What pressure gives Al2SbAs (P-4m2) a volume per atom of 24.68 Å³, within 0.07 Å³? r2SCAN calculations in GPAW provide the answer. The choice is limited to 0, 1, 2, 3 and 4 GPa, since runs are possible only there.

The search starts at 0 GPa, which gives 26.03 Å³. 2 GPa comes next and gives 25.29 Å³. It was chosen because the value so far is too high and pressure lowers the volume per atom. The last two runs, joined by a straight line, point to about 3.6 GPa. At 4 GPa, the nearest available setting, the value is 24.64 Å³. This meets the target of 24.68 Å³ within the tolerance after three runs.